The aim is to find which of 10 crystals of space group I-4 that contain selenium has a band gap of 3.43 eV, to within 0.09 eV. The band gap is calculated for one candidate at a time with SCAN in VASP. The geometries come from an earlier relaxation with r2SCAN. Each candidate's mean atomic mass is available beforehand and is given in the table.

| candidate | mean atomic mass (u) |
|---|---|
| Zn4BeSe5 | 67 |
| AlGaAg2Se4 | 79 |
| Ga2CdSe4 | 81 |
| Hg5Te4Se | 159 |
| MgHg4Te4Se | 142 |
| Cd5Te4Se | 115 |
| CdHg4Te4Se | 150 |
| Mg4BeSe5 | 50 |
| BeCd4Se5 | 85 |
| ZnHg4Te4Se | 146 |

Candidates are picked using a trend seen in earlier results for crystals of space group I-4 that contain selenium, where a higher mean atomic mass mostly goes with a smaller band gap.

1. The first candidate is ZnHg4Te4Se, with a band gap of 0.00 eV.
2. The value is below the target. The next candidate has a lower mean atomic mass: Mg4BeSe5, at 50 u, which gives 3.41 eV.

This is the crystal being sought, so the search ends here.